This section searches 12 crystals of 5 elements for a band gap of 2.081 eV, within 0.100 eV. Each candidate is calculated in turn with revTPSS in VASP 6.6.1. A prior relaxation with r2SCAN provided the structures for these calculations. The mean atomic mass is known for all candidates. The table lists it.

```
candidate             mean atomic mass (u)
MgZnSiGeO6 (Cc)                      28.64
KNa2TaNb2O9 (Pm)                     39.72
TaNb4VC2N4 (Cm)                      56.96
Zr2HfTiNbN5 (Imm2)                   57.17
Al2Ga6In4Sb9As3 (Cm)                 93.84
PtGeSb2TeSe4 (Cm)                   106.08
BaAg2GeSe2S2 (Fmm2)                  80.97
Mg3ZnSi2Ge2O12 (P1)                  26.59
Zn4AsPH2O10 (P1)                     29.41
Zn4SiGeSn2N8 (P1)                    44.48
Zn4Hg2Te4SeS (C2)                   107.01
BaAg2GeSeS3 (Cm)                     75.11
```

For crystals of 5 elements, earlier results link mean atomic mass and band gap. A higher value of one mostly comes with a lower value of the other. The choice of candidates follows this.

Candidate 1 is BaAg2GeSeS3, with a band gap of 0.557 eV. The target is higher than this. A lower mean atomic mass is needed. KNa2TaNb2O9, with 39.72 u, yields 2.040 eV. The tolerance is met. The search ends after two runs.